### How to pick, from crystals of space group P-3m1 that contain selenium, a crystal with a given shear modulus

Suppose we need a crystal with a shear modulus of 10 GPa, within 1 GPa, and we have 11 crystals of space group P-3m1 that contain selenium to choose from. The shear modulus is calculated with PET-OMat-S in UPET, one candidate at a time. Earlier calculations have already provided the formation energy for every candidate, as shown in the table below.

<table>
<tr><th>candidate</th><th>formation energy (eV/atom)</th></tr>
<tr><td>SrAg2Se2</td><td>−0.879</td></tr>
<tr><td>Ni2TeSe</td><td>−0.189</td></tr>
<tr><td>MgPb2Se2S</td><td>−0.761</td></tr>
<tr><td>Sn2PbSe2S</td><td>−0.471</td></tr>
<tr><td>MgSn2Se2S</td><td>−0.672</td></tr>
<tr><td>Ba3SeS2</td><td>−2.071</td></tr>
<tr><td>Mg3TeSe2</td><td>−1.068</td></tr>
<tr><td>MgHfAg2Se4</td><td>−0.635</td></tr>
<tr><td>Ca3SeS2</td><td>−2.108</td></tr>
<tr><td>Hg2SnTe2Se</td><td>−0.116</td></tr>
<tr><td>GeSn2Te2Se</td><td>−0.268</td></tr>
</table>

We can let earlier results guide the search. Among crystals of space group P-3m1 that contain selenium, those with a higher formation energy have mostly shown a lower shear modulus.

We begin with SrAg2Se2, whose shear modulus comes out as 14 GPa. The result is too high. Following our rule, we turn to MgHfAg2Se4, which has a higher formation energy of −0.635 eV/atom, and obtain 10 GPa. With this result we have found the crystal we were after, and no further calculations are needed. In total, the search for 10 GPa took two runs.